Selecting from crystals that contain molybdenum by volume per atom

The question is which of 8 crystals that contain molybdenum has a volume per atom of 13.374 Å³, within 0.200 Å³. The volume per atom is calculated for one candidate at a time with PBEsol in the unnamed code. Each candidate's mean atomic mass, known beforehand, appears in the table below.

| candidate | mean atomic mass (u) |
|---|---|
| TaMoC2 (P-3m1) | 75 |
| MoSi2C3 (P3m1) | 31 |
| ZrTiMoN3 (I4mm) | 46 |
| W7Mo (Im-3m) | 173 |
| NbPtMo2 (P4_2/mmc) | 120 |
| MoB (I4_1/amd) | 53 |
| WMoN2 (Cm) | 77 |
| W3Mo (P4_2/mmc) | 162 |

For crystals that contain molybdenum, earlier results point to a link: a higher mean atomic mass usually comes with a larger volume per atom. The search uses this as a guide.

A first calculation, for WMoN2, yields a volume per atom of 9.897 Å³. With the result too low, W3Mo is chosen for its higher mean atomic mass of 162 u. It yields 15.859 Å³. According to a straight line through the last two points, a mean atomic mass of about 127 u should meet the target. The closest remaining choice, NbPtMo2 at 120 u, gives 15.751 Å³. Here the screening comes to an end with no hit. The rule behind the search, together with the results so far, calls for a mean atomic mass between 77 u and 120 u, and the list of untried candidates holds none in that range. With 15.751 Å³, the value for NbPtMo2 was the closest.